Target: a minimum direct gap of 4.23 eV ± 0.20 eV, among 14 crystals that contain aluminium. Each minimum direct gap is calculated individually with GLLB-SC in GPAW. Structure relaxation was done earlier, with PBE.

The mean atomic mass of each candidate is already known:

| candidate | structure | mean atomic mass (u) |
|---|---|---|
| Al3Ga3AsP5 | P1 | 43.3 |
| Ga3AlN4 | Pmc2_1 | 36.5 |
| Al2AsP | Cm | 40.0 |
| Al2GaN3 | P6_3mc | 27.6 |
| GaAlN2 | R3m | 31.2 |
| InAlN2 | R3m | 42.5 |
| CaHfAl2O6 | Imm2 | 36.9 |
| ScAlGa2O6 | Cm | 30.7 |
| CaAlF5 | C2/c | 23.2 |
| Al2Ga2SbAs3 | Cm | 67.5 |
| AlGa2As3 | Imm2 | 65.2 |
| NbAlO4 | Imm2 | 30.6 |
| Al3Ga2InN6 | Cm | 34.9 |
| TaNbAl2N4O2 | P1 | 41.6 |

The choice of candidate follows a trend seen in earlier results for crystals that contain aluminium: a higher mean atomic mass mostly comes with a smaller minimum direct gap. For Al2GaN3, the first candidate, the calculated minimum direct gap is 4.80 eV. The result is above the target. We move to a higher mean atomic mass and try NbAlO4 (30.6 u), which gives 6.33 eV. For NbAlO4, the result moved the wrong way. The mean atomic mass is evidently not the only factor. Since the value is too high, we choose Al2AsP, whose mean atomic mass is higher at 40.0 u. The result is 2.90 eV. Joining the last two results by a straight line gives a mean atomic mass of about 36.4 u. Ga3AlN4, with 36.5 u, is nearest among those left and yields 3.63 eV. The last two results, on a straight line, reach the target at a mean atomic mass of about 33.6 u. We take Al3Ga2InN6 (34.9 u), the nearest remaining, and get 3.38 eV. The result for Al3Ga2InN6 moved away from the target, against the rule of thumb, so the mean atomic mass is not all that counts. Since the value is too low, we choose GaAlN2, whose mean atomic mass is lower at 31.2 u. The result is 4.10 eV. This crystal matches the target of 4.23 eV, and the search ends after six runs.